The biaxial strain in the (001) plane required for the mean nearest-neighbour distance of W3Mo2 (Fmmm) to reach 2.71 Å, within a tolerance of 0.01 Å, is located by a series of EAM runs in LAMMPS. The search was confined to the discrete settings -3, -2, -1 and 0 %.

At 0 %, a value of 2.74 Å is obtained. Because stretching a crystal usually moves its atoms apart and the current value was too high, -1 % was chosen for the next run, giving 2.71 Å. The result falls within the tolerance, and the search was terminated at this point.